### Picking one of the crystals that contain silver by its band gap

Out of 11 crystals that contain silver, we wanted the one whose band gap is 2.32 eV, give or take 0.09 eV. Each candidate was calculated in turn with MS0, using VASP.

The table below gives the mean atomic mass of each candidate, which was known in advance.

```
candidate    structure  mean atomic mass (u)
TlAgHg2Te4       I-42m                   153
Ag3PS4           I-42m                    60
AlAgS2        P6_3/mmc                    50
NaBeAgSnSe4        I-4                    72
AgBiTe2           R-3m                   143
AgGaS2           I-42d                    60
AgBiTe2         P4/mmm                   143
AlAgSe2          I-42d                    73
AgPN2            I-42d                    42
Al2AgAsSe2       I-4m2                    66
In2AgAsSe2       I-4m2                    95
```

Among crystals that contain silver, a higher mean atomic mass has mostly gone with a smaller band gap in earlier results. I used that to guide the choice. The search begins with Al2AgAsSe2. Its band gap is 1.44 eV. That is too low, so the next candidate should have a lower mean atomic mass: AlAgS2, with a mean atomic mass of 50 u. It gives 2.30 eV. This crystal is the answer, since its result is within the tolerance of the target.